Finding the pressure that gives NbSiAs (P4/nmm) the wanted density

Goal: a density of 6.92 g/cm³ for NbSiAs (P4/nmm), within 0.01 g/cm³, by tuning the pressure. Calculations: PBEsol in VASP. For this, I am restricted to runs at 0, 2, 4 and 6 GPa.

Run 1 at 0 GPa: 6.84 g/cm³.
So far the result is too low. I know that pressure raises the density, so the next setting to try was 4 GPa. It gave 7.00 g/cm³.
Drawing a straight line through the last two points puts the target near 2.0 GPa. At 2 GPa, the nearest available, the result is 6.92 g/cm³.
That matches 6.92 g/cm³ within tolerance. Done.